At what biaxial strain in the (001) plane does the strain normal to the plane of CdTe (zinc blende) reach 1.37 %, within 0.30 %? We answer this with PBE calculations in GPAW 26.7.0. Calculations can only be run at the following settings: -2.4, -1.2, +1.2 and +2.4 %.

A first calculation at +1.2 % yields -1.55 %.
So far the result is too low, and a crystal that is stretched in a plane usually gets thinner across it. That points to -2.4 %, which gives 3.03 %.
From the last two runs, a linear estimate gives roughly -1.1 %. The run at -1.2 %, the closest available, yields 1.53 %.
Close enough to 1.37 %, so the search is complete.